Among 11 crystals of space group Pm, one with a maximum zone-centre phonon frequency without LO shift of 519.08 cm⁻¹, within 20.00 cm⁻¹, was sought by calculating candidates in sequence with SevenNet 0.13.0 and SevenNet-l3i5. For each candidate, the volume per atom was already available from earlier calculations. These values are as follows.

| candidate | volume per atom (Å³) |
|---|---|
| PdRu3Si3Ge | 14.31 |
| Zn2Cd2Se3S | 25.88 |
| SiGeSnN4 | 13.21 |
| MgHg3O4 | 16.80 |
| Li2Zn2GaSb | 18.62 |
| ZrVW2Si4 | 14.71 |
| MgZn2CdO4 | 13.44 |
| MgCu3O4 | 11.48 |
| ZrSi3Ge2C2 | 16.53 |
| MgZn7Se8 | 24.14 |
| CoNiPt2Ge4 | 15.08 |

Among crystals of space group Pm, a larger volume per atom has mostly gone with a lower maximum zone-centre phonon frequency without LO shift in earlier results. This guided the choice of candidates.

I began with SiGeSnN4, which gave 937.19 cm⁻¹. As the result was above the target, the next candidate needed a larger volume per atom. MgZn7Se8, with 24.14 Å³, gave 290.33 cm⁻¹. From the last two results, a linear estimate pointed to a volume per atom of about 20.27 Å³. Among the remaining candidates, Li2Zn2GaSb was closest, with 18.62 Å³, and its result was 283.44 cm⁻¹. Contrary to the rule, Li2Zn2GaSb took the value further from the target, which shows that the volume per atom alone does not decide. As the result was below the target, the next candidate needed a smaller volume per atom. MgZn2CdO4, with 13.44 Å³, gave 530.42 cm⁻¹. Its value matches the target of 519.08 cm⁻¹ within the tolerance, so this is the crystal I was looking for.